This search runs through 9 crystals of space group I4/mmm, one calculation at a time, until one has a transverse speed of sound of 1.923 km/s, within 0.090 km/s. All calculations use SevenNet-0 in SevenNet 0.13.0. For each of the candidates, the volume per atom is known from previous calculations:

<table>
<tr><th>candidate</th><th>volume per atom (Å³)</th></tr>
<tr><td>HfRu2Si2</td><td>15.6</td></tr>
<tr><td>Ca2Eu2As2O</td><td>24.0</td></tr>
<tr><td>Mg6ZnO7</td><td>9.7</td></tr>
<tr><td>Nb2Mo3</td><td>16.8</td></tr>
<tr><td>Ba3Ru2O7</td><td>15.0</td></tr>
<tr><td>Co2Au</td><td>13.5</td></tr>
<tr><td>Mg6HgO7</td><td>10.7</td></tr>
<tr><td>Zr2HfN3</td><td>12.1</td></tr>
<tr><td>Mg6CdO7</td><td>10.4</td></tr>
</table>

In earlier results for crystals of space group I4/mmm, the volume per atom and the transverse speed of sound have mostly moved in opposite directions, so that a larger volume per atom meant a lower transverse speed of sound. The search follows this trend.

The first candidate is HfRu2Si2, whose transverse speed of sound comes out at 1.263 km/s. This is too low, so the next candidate should have a smaller volume per atom: Co2Au, with 13.5 Å³. It gives 1.879 km/s. The value now falls within the accepted range around the target, so this is the crystal the search was after.